# Search over biaxial strain in the (0001) plane for a target strain normal to the plane in Al2SbAs (P3m1)

The target is a strain normal to the plane of 0.5 % for Al2SbAs (P3m1), within 0.1 %. To find the biaxial strain in the (0001) plane that gives it, runs with PBEsol in VASP 6.6.1 were made. For this search, the permitted settings are -2, -1, +1 and +2 % and no others.

At +2 %, the first run gives −0.9 %.

Because a crystal that is stretched in a plane usually gets thinner across it, a value that is too low calls for a move toward −1 %. The run there gives 0.5 %. That is close enough to 0.5 %, so the search stops after two runs.